At which pressure does the maximum zone-centre phonon frequency without LO shift of Au4NF (P-43m) reach 708.65 cm⁻¹, within 4.00 cm⁻¹? To answer this, calculations with PBEsol in GPAW 26.7.0 are run at several settings. In answering it, we can draw only on calculations at 0, 2.5, 5 and 10 GPa, the settings at which runs are possible.

At 0 GPa, the initial run gives a value of 667.62 cm⁻¹.

The first run already used a setting at one end of the available range, and its value came out too low. Only settings on one side of it are therefore left to try, so the search moves on to 5 GPa, which gives 706.95 cm⁻¹. Since this is within the tolerance, no further runs are needed, and the search ends after two runs.